Identifying a crystal with the target c-axis lattice thermal conductivity at 300 K among crystals that contain arsenic

Candidates from 16 crystals that contain arsenic are calculated one by one with PBEsol in VASP 6.6.1 until one has a c-axis lattice thermal conductivity at 300 K of 33.92 W/(m K) within 1.00 W/(m K). The Debye temperature of each candidate, known from earlier calculations, is listed below.

\begin{tabular}{lrr}
\hline
candidate & structure & elastic Debye temperature (K) \\
\hline
In5As3P2 & R3m & 257 \\
KSnAs & P6\_3mc & 212 \\
Al4SbAs3 & I-42m & 349 \\
Al4AsP3 & R3m & 484 \\
In3SbAsP & P3m1 & 227 \\
GaBAs2 & P-4m2 & 446 \\
AlIn2AsP2 & I-4m2 & 314 \\
Al4Sb2AsP & I-42m & 341 \\
AlGa2In2As5 & I-4m2 & 293 \\
RbSnAs & P6\_3mc & 194 \\
AlGa2As2P & P3m1 & 376 \\
In3AsP2 & I-4m2 & 273 \\
Al3InSb2As2 & P-4m2 & 287 \\
Ga2InBi2As & I-4m2 & 178 \\
Al3B2As3P2 & R3m & 485 \\
In2AsP & P-4m2 & 259 \\
\hline
\end{tabular}

For crystals that contain arsenic, earlier results indicate that the c-axis lattice thermal conductivity at 300 K is mostly higher where the Debye temperature is higher. This guides the choice.

For the first candidate, In5As3P2, the c-axis lattice thermal conductivity at 300 K is 20.98 W/(m K).

Too low. The next candidate has a higher Debye temperature: Al4SbAs3, at 349 K, gives 33.95 W/(m K).

This is the crystal sought, and the search ends.